## Screening of crystals that contain boron by effective hole mass

Among 8 crystals that contain boron, a crystal with an effective hole mass of 1.09 mₑ, within 0.05 mₑ, is sought. Calculations with PBEsol+D3 in SIESTA are carried out for one candidate after another.

Listed below, for each candidate, is the band gap as obtained in earlier calculations.

```json
[
  {"candidate": "SiBPN4 (R3)", "band gap (eV)": 3.959},
  {"candidate": "GaAg2BTeSe3 (P1)", "band gap (eV)": 0.983},
  {"candidate": "BaB2S4 (Cc)", "band gap (eV)": 2.380},
  {"candidate": "AlIn2BN4 (I-4)", "band gap (eV)": 1.571},
  {"candidate": "MgB2I8 (P-3m1)", "band gap (eV)": 0.653},
  {"candidate": "La2B4BrClO8 (P1)", "band gap (eV)": 4.118},
  {"candidate": "LaB2BrO4 (P-1)", "band gap (eV)": 3.653},
  {"candidate": "GaAg2BTe4 (I-4)", "band gap (eV)": 0.975}
]
```

In the earlier results for crystals that contain boron, the effective hole mass was mostly larger for crystals whose band gap is larger. This trend guided the order in which candidates were examined.

La2B4BrClO8 is calculated first. An effective hole mass of 1.97 mₑ is obtained. With the result too high, BaB2S4 is taken next, as its band gap of 2.380 eV is smaller. It gives 1.25 mₑ. The last value lies above the target. Moving to a smaller band gap, AlIn2BN4 (1.571 eV) is calculated, and 1.06 mₑ is obtained. The target of 1.09 mₑ is matched within the tolerance by this crystal, and the search was closed after three runs.